Tuning the band gap of WS2 (single layer) through the biaxial strain in its plane

For WS2 (single layer), the biaxial strain in its plane is varied until the band gap reaches 1.717 eV within 0.030 eV, with each run calculated by r2SCAN in VASP 6.6.1. The choice is limited to -0.75, 0, +0.75 and +1.5 %, because runs were possible only at these settings.

Starting at +1.5 % gives a value of 1.512 eV. With the first run at the limit of the range and its value too low, only the settings on the far side were left to try. 0 % came next and gave 1.905 eV.

A linear estimate based on the last two runs points to about +0.72 %. We therefore run at +0.75 %, the closest available setting, and obtain 1.704 eV. The difference from the target is within the tolerance, and the search was complete after three runs.